The question here is which of 10 crystals of space group Imma reaches an effective electron mass of 0.64 mₑ, give or take 0.02 mₑ. We calculated the effective electron mass one candidate at a time, using PBE in SIESTA.

Here are the band gaps of all the candidates, as found in earlier calculations.

| candidate | band gap (eV) |
|---|---|
| SrSnO3 | 1.34 |
| MgSnO2 | 1.76 |
| Mg4TeSeS2 | 0.77 |
| Hf2SnN4 | 1.30 |
| GeSnO2 | 0.83 |
| MgZnSnO4 | 0.79 |
| Y2TaBiO7 | 2.17 |
| ScInN2 | 0.56 |
| BaSrF4 | 6.38 |
| SrZrO3 | 3.48 |

Among crystals of space group Imma, earlier results show that a larger effective electron mass is mostly found where the band gap is larger. This guided our choice.

We started with MgSnO2, which gives 0.29 mₑ. This is lower than we want, so we went to SrZrO3, whose band gap of 3.48 eV is larger. We get 0.63 mₑ. That is close enough, so this is the one.